This section determines which shear strain between [001] and [110] brings the mean nearest-neighbour distance of AlB3Sb4 (P-43m) to 2.3690 Å within 0.0020 Å, using r2SCAN in VASP 6.6.1. Calculations are available only at 0, +2.25, +4.5 and +6.75 %.

Beginning at +2.25 %, the calculation returns 2.3572 Å. This is too low, and a single run does not show which direction raises it, so a second run is made at +6.75 %. It gives 2.3353 Å. A straight line through the last two runs reaches the target at about -0.2 %. The nearest available setting is 0 %, which gives 2.3681 Å. With this result inside the tolerance, the search is complete.